Searching films with (110) faces that contain oxygen for a target ionisation energy

There are 11 films with (110) faces that contain oxygen to choose from. We want one with an ionisation energy of 7.10 eV, give or take 0.10 eV. Each candidate is calculated in turn with r2SCAN in GPAW 26.7.0.

Earlier calculations supply one number per candidate: its band gap. The table gives these numbers.

```
candidate      crystal structure    film  band gap (eV)
LaSO(110)                   Cmce  13.4 Å          2.081
TaAlO4(110)               I4_1md   9.2 Å          3.560
ScAsO4(110)             I4_1/amd   9.5 Å          4.115
V2Zn2O7(110)                C2/m   5.0 Å          2.813
Cd2Sn3O8(110)               C2/m  10.9 Å          1.546
AlPO4(110)                C222_1  10.2 Å          5.960
Si2N2O(110)               Cmc2_1   9.4 Å          4.276
Zn3SO2(110)               Cmc2_1  10.2 Å          2.196
Ta2O5(110)                  C2/c   9.1 Å          3.473
CdO(110)             zinc blende   5.4 Å          1.001
LaVO4(110)              I4_1/amd  10.5 Å          3.260
```

Earlier results for films with (110) faces that contain oxygen show a pattern. Those with a larger band gap mostly have a higher ionisation energy. This guides the choice of the next candidate.

ScAsO4(110) comes first. It gives 8.23 eV.

To bring the value down, we need a smaller band gap. V2Zn2O7(110) has 2.813 eV and gives 8.00 eV.

Too high. LaSO(110) has a smaller band gap, namely 2.081 eV, so it comes next. It gives 3.70 eV.

Fitting a straight line to the last two results gives a band gap of about 2.660 eV. So Zn3SO2(110) is next, at 2.196 eV. Its result is 6.61 eV.

So the search comes up empty. The wanted band gap should sit between 2.196 eV and 2.813 eV. That follows from the results so far and from the rule that guided the search. But none of the remaining candidates lies in that range. The closest was Zn3SO2(110), with 6.61 eV.